### Biaxial strain in the (100) plane as a route to a target mean nearest-neighbour distance in Pb4TeSe2S (Cm)

At which biaxial strain in the (100) plane does the mean nearest-neighbour distance of Pb4TeSe2S (Cm) reach 3.0133 Å, within 0.0020 Å? Calculations with PBEsol in VASP answer this. Only -1.5, -0.75, 0, +0.75 and +1.5 % are possible as settings for the runs.

The search starts at +1.5 %. The result is 3.0353 Å.

So far the result is too high. It is known that stretching a crystal usually moves its atoms apart. This points to 0 % as the next setting, which gives 3.0206 Å.

Drawing a straight line through the last two results puts the target near −0.74 %. The next run is at −0.75 %, the nearest setting available, and gives 3.0126 Å.

This is within the tolerance, and the search ends after three runs.